**Setting the density of BeSe (NiAs type) by varying the pressure**

The density of BeSe (NiAs type) depends on the pressure. Runs with LDA in VASP 6.6.1 are used to find where it comes to 5.154 g/cm³, within 0.020 g/cm³. Runs can only be done at 0, 2, 4, 6 and 8 GPa. Nothing in between is available.

The first run, at 8 GPa, gives 5.522 g/cm³.

The value so far is too high. Since pressure raises the density, the next run moves to 6 GPa, which gives 5.435 g/cm³.

A straight line through the two latest runs crosses the target at about -0.5 GPa. The run at 0 GPa, nearest to this, gives 5.148 g/cm³.

The target of 5.154 g/cm³ is met within the tolerance, and the search finishes after three runs.